## Selecting from crystals of four elements by their minimum direct gap

Which of 9 crystals of four elements has a minimum direct gap of 0.8 eV, within 0.2 eV? We calculate the minimum direct gap for one candidate at a time with r2SCAN in VASP.

For each candidate, the mean nearest-neighbour distance is available from previous calculations and is listed below.

| candidate | structure | mean nearest-neighbour distance (Å) |
|---|---|---|
| LuYTa2O8 | C2 | 1.9622 |
| Li2ZrSO6 | R3 | 1.7697 |
| Cd4Te2SeS | Pmm2 | 2.6642 |
| AlGaIn2Sb4 | Cm | 2.7079 |
| BaMgBr2F2 | Cm | 2.3176 |
| Mg4Hg2SeS5 | P3m1 | 2.4859 |
| AuCSN | P6_3mc | 1.5133 |
| ZrSi2GeO8 | P3m1 | 1.6551 |
| ZrHfSiO6 | P3m1 | 1.9829 |

To choose the next candidate, we rely on a trend seen in earlier results for crystals of four elements: a larger mean nearest-neighbour distance mostly comes with a smaller minimum direct gap. We start with Li2ZrSO6, which gives 3.8 eV. The result is above the target, so we pick a crystal with a larger mean nearest-neighbour distance. Mg4Hg2SeS5, at 2.4859 Å, gives 0.7 eV. This is the crystal we were looking for, and the search ends here.